### Ba2Mn2BiSb3 (Immm): locating a target density as a function of biaxial strain in the (001) plane

For Ba2Mn2BiSb3 (Immm), the biaxial strain in the (001) plane yielding a density of 6.113 g/cm³ to within 0.020 g/cm³ is sought. PET-OMat-S calculations with UPET 0.3.1 are used for this purpose. No settings other than -3, -1.5, 0, +1.5 and +3 % were available for the calculations.

The first run, at 0 %, gives 6.339 g/cm³. Because stretching a crystal usually lowers its density and the current value was too high, +3 % was chosen for the next run, giving 6.123 g/cm³. The tolerance is therefore satisfied, and the search was completed after two runs.